We want to find the share of Sc replaced by Y at which Sc5InN6 (C2/m) has an effective electron mass of 0.286 mₑ, give or take 0.004 mₑ. To get there we run PBE calculations in VASP. The settings we can run are 0, 40, 60, 80 and 100 %, and those are the only ones available to us.

A first run at 80 % gives 0.297 mₑ. The result is too high, and we need a second point to know which way to move. At 40 % we get 0.337 mₑ. Putting a straight line through the last two results puts the target at roughly 91 %. The closest setting is 100 %, and there we get 0.286 mₑ. That is within the tolerance of the target, so the search ends here.